Goal: find the biaxial strain in its plane at which PbCl2 (single layer) has a minimum optical phonon frequency of 57 cm⁻¹, within 1 cm⁻¹. We use PET-OMat-S calculations in UPET 0.3.1. Values are available at 0, +1.5, +3 and +4.5 %. Other settings have no entries.

The first run, at 0 %, gives 72 cm⁻¹. The first run used a setting at one end of the range. Its result was too high. Only settings on one side are left. The next run uses +3 % and gives 56 cm⁻¹.

That is within the tolerance. In total the search took two runs. The runs can be interpolated. This puts exactly 57 cm⁻¹ at about +2.81 %.